Out of 9 crystals that contain oxygen, which has a density of 6.87 g/cm³, within 0.10 g/cm³? I computed candidates one after another with PBEsol in GPAW 26.7.0.

The table gives the mean atomic mass, known beforehand for all candidates.

```
candidate            structure  mean atomic mass (u)
Zr3O                      R-3c                  72.4
CuPb2H4Br2O4              P4mm                  54.3
Mg3ZnO4                   P3m1                  25.3
MgCr2O4                 spinel                  27.5
BaHfAs2O8                P-3m1                  49.5
Na2CuAuO4                 Amm2                  46.3
CdCoO3        cubic perovskite                  43.9
Mg2GeO4                 spinel                  26.5
Si3GeO8                   Pmmm                  23.7
```

Going by past results for crystals that contain oxygen, those with a higher mean atomic mass mostly show a higher density, and the candidate is chosen accordingly.

1. I started with BaHfAs2O8. Its density comes out as 5.03 g/cm³.
2. Too low. A higher mean atomic mass should help, so the next candidate is Zr3O, with a mean atomic mass of 72.4 u. It gives 6.92 g/cm³.

That is the one, so no further candidates need to be checked.